The aim was to identify, among 15 crystals that contain tellurium, a crystal whose longitudinal speed of sound equals 3.242 km/s to within 0.050 km/s. Calculations at the PET-OMAD-S level were run with UPET for one candidate at a time.

The mean atomic mass, already known for each candidate, is listed in the following table.

\begin{tabular}{lrr}
\hline
candidate & structure & mean atomic mass (u) \\
\hline
In2HgTe4 & I-4 & 134.4 \\
LiAlTe2 & I-42d & 72.3 \\
Mg2TeSe & P-4m2 & 63.8 \\
BiSbTe2S & Cm & 123.6 \\
Cd10Te8SeS & Pm & 112.8 \\
Zn2CdTeS2 & P3m1 & 72.5 \\
Cd2TeSe & I-42d & 107.8 \\
Zn2HgTeSe2 & P3m1 & 102.8 \\
Cd2TeS & P-4m2 & 96.1 \\
AgTe2Se & I4/mmm & 110.5 \\
Cu2TeS & P3m1 & 71.7 \\
HgTe & P3\_121 & 164.1 \\
ZnPb2Te2S & P-3m1 & 127.8 \\
HgPbTeS & P4/mmm & 141.9 \\
In2HgTe4 & I-42m & 134.4 \\
\hline
\end{tabular}

Among crystals that contain tellurium, a higher mean atomic mass has mostly been found together with a lower longitudinal speed of sound in earlier results. The choice of the next candidate is guided by this.

1. A first calculation for HgPbTeS gave 2.953 km/s.
2. A result below the target was obtained, so ZnPb2Te2S was selected, having a lower mean atomic mass of 127.8 u. The calculation gave 3.184 km/s.
3. A linear estimate from the last two results placed the target at a mean atomic mass of about 124.3 u. The nearest candidate left was BiSbTe2S (123.6 u), which gave 2.772 km/s.
4. Against expectation, the value for BiSbTe2S lies further from the target. Evidently the mean atomic mass does not determine the outcome alone. The search was continued. Since the last result was too low, a candidate with a lower mean atomic mass was taken. For Zn2HgTeSe2 (102.8 u), 3.492 km/s was obtained.
5. A linear estimate from the last two results indicated a mean atomic mass of about 110.0 u. The nearest remaining candidate, AgTe2Se (110.5 u), yielded 3.523 km/s.
6. Contrary to the rule of thumb, the result for AgTe2Se departed from the target. The mean atomic mass alone is thus insufficient as a guide, and the search was continued. Since the last result was too high, a candidate with a higher mean atomic mass was taken. For Cd10Te8SeS (112.8 u), 3.262 km/s was obtained.

The target of 3.242 km/s is thus met within the tolerance, and the search is concluded after six runs.